Here the pressure is varied until the density of Sr2TaBiO6 (Pmm2) comes to 6.59 g/cm³, allowing 0.04 g/cm³ either way. Each run is a PET-OMat-S calculation in UPET 0.3.1. Only the following settings can be run: 0, 2, 4, 6 and 8 GPa.

At 0 GPa the result is 6.32 g/cm³.

So far the result is too low, and because pressure raises the density, the search moves to 2 GPa. That run gives 6.52 g/cm³.

That moved in the right direction but not far enough. Going further, to 4 GPa, gives 6.70 g/cm³.

The search ends without a match. Settings 2 GPa and 4 GPa are neighbours, and their results bracket 6.59 g/cm³, yet both fall outside the tolerance. Of the two, 2 GPa comes closest at 6.52 g/cm³. Interpolating linearly between them puts the target at roughly 2.8 GPa.